## A search among antimony-doped crystals for a given substitution energy

The aim is to find, among 12 antimony-doped crystals, one whose substitution energy is 5.2 eV within 0.2 eV. Candidates are done one at a time, with PET-OMAD-S in UPET.

For each candidate, the distance to the site's neighbours is already known from earlier calculations. The values follow.

```
candidate  crystal structure                      defect  mean distance to neighbours (Å)
Si2GeC                  P3m1  Sb-doped, cell of 36 atoms                            2.465
Sc5Pb3              P6_3/mcm  Sb-doped, cell of 32 atoms                            3.136
Nb8N5                   Cmmm  Sb-doped, cell of 26 atoms                            2.339
Nb3Sn                  Pm-3n  Sb-doped, cell of 32 atoms                            2.929
MoC                NiAs type  Sb-doped, cell of 36 atoms                            2.291
SrSi2              CdI2 type  Sb-doped, cell of 27 atoms                            2.647
Ge4Sn                    R3m  Sb-doped, cell of 30 atoms                            2.646
MoP                  WC type  Sb-doped, cell of 36 atoms                            2.587
Sn3TeSe2               P-3m1  Sb-doped, cell of 24 atoms                            3.038
CdSnS3                   R32  Sb-doped, cell of 40 atoms                            2.711
SiGe9                    R3m  Sb-doped, cell of 30 atoms                            2.638
Au5Sn                    R32  Sb-doped, cell of 24 atoms                            2.958
```

In antimony-doped crystals, distance to the site's neighbours and substitution energy mostly move in opposite directions, according to earlier results. So a larger distance to the site's neighbours points to a lower substitution energy. This guides the choice.

First comes Sb-doped Nb8N5, with a substitution energy of 4.7 eV. The value is too low. So the next pick is Sb-doped MoC, whose distance to the site's neighbours is smaller, at 2.291 Å. It gives 5.1 eV. This is the crystal that was sought. The search ends.